### Searching films with (111) faces for a chosen surface energy

We have 11 films with (111) faces and want one whose surface energy is 1.32 J/m², give or take 0.04 J/m². The surface energy is calculated with LAMMPS 22 Jul 2025 at the EAM level, one crystal at a time. Earlier calculations give the mean nearest-neighbour distance for every candidate, as shown here.

\begin{tabular}{lrrr}
\hline
candidate & crystal structure & film & mean nearest-neighbour distance (Å) \\
\hline
Al3Ag(111) & Cu3Au type & 9.4 Å & 2.819 \\
Co3Au(111) & Cu3Au type & 4.2 Å & 2.516 \\
Co3W(111) & Cu3Au type & 6.2 Å & 2.541 \\
Au(111) & bcc & 7.5 Å & 2.663 \\
Cu3Au(111) & Cu3Au type & 11.0 Å & 2.588 \\
Au3Pd(111) & Cu3Au type & 4.7 Å & 2.719 \\
Al(111) & fcc & 11.7 Å & 2.860 \\
Co(111) & fcc & 4.1 Å & 2.501 \\
AuPd3(111) & Cu3Au type & 4.5 Å & 2.692 \\
Co3Ag(111) & Cu3Au type & 4.3 Å & 2.479 \\
TiAg3(111) & Cu3Au type & 7.1 Å & 2.861 \\
\hline
\end{tabular}

In earlier results for films with (111) faces, the mean nearest-neighbour distance and the surface energy mostly move in opposite directions, with a larger mean nearest-neighbour distance going with a lower surface energy. This tells us which candidate to pick.

First, Au(111): the calculation gives 0.99 J/m².

That is too low, so we pick a crystal with a smaller mean nearest-neighbour distance: Cu3Au(111), whose mean nearest-neighbour distance is 2.588 Å. It gives 1.32 J/m².

This is close enough, so this crystal is our answer after two runs.